**Poisson's ratio of BP (zinc blende) as a function of pressure**

Runs in UPET with PET-OMAD-S are used to find the pressure at which the Poisson's ratio of BP (zinc blende) comes to 0.2411, to within 0.0030. The available settings are 0, 5, 10 and 20 GPa, and no others.

At 0 GPa, the first calculation gives 0.1726. The first run used the setting at one end of the range, and its value was too low. Only settings on one side remain, so 10 GPa is next. It gives 0.2108. A straight line through the last two runs reaches the target at about 17.9 GPa. The nearest available setting, 20 GPa, gives 0.2415. This lies close enough to the target of 0.2411, and the search stops after three runs.